**Locating the pressure that gives YScAlN3 (P2/c) a chosen mean nearest-neighbour distance**

Calculations with PBEsol, run in VASP, are used to find the pressure at which YScAlN3 (P2/c) has a mean nearest-neighbour distance of 2.1226 Å to within 0.0020 Å. The available settings are limited to 0, 5, 10 and 15 GPa.

A first run at 0 GPa yields 2.1703 Å. With the result too high and given that pressure usually brings the atoms closer together, the search moves to 10 GPa: 2.1378 Å. A straight line through the last two runs reaches the target at about 14.7 GPa. The nearest available setting is 15 GPa, which gives 2.1235 Å. That is close enough to 2.1226 Å, and the search finishes here.